**Finding the strain along [001] under uniaxial stress that gives Hf3MoN2 (Amm2) a target density**

At which strain along [001] under uniaxial stress does the density of Hf3MoN2 (Amm2) reach 12.799 g/cm³, within 0.010 g/cm³? You answer this with PBEsol calculations in SIESTA. You can run the calculation only at 0, +1.2, +2.4 and +3.6 %.

Run one uses +2.4 % and returns 12.641 g/cm³. So far the result is too low. We know that stretching a crystal usually lowers its density. This tells us which side to search, and the next run uses +1.2 %, which gives 12.717 g/cm³. A linear estimate from the last two runs points to about −0.1 %. You take the closest setting, 0 %, and get 12.795 g/cm³. With this result the search is complete.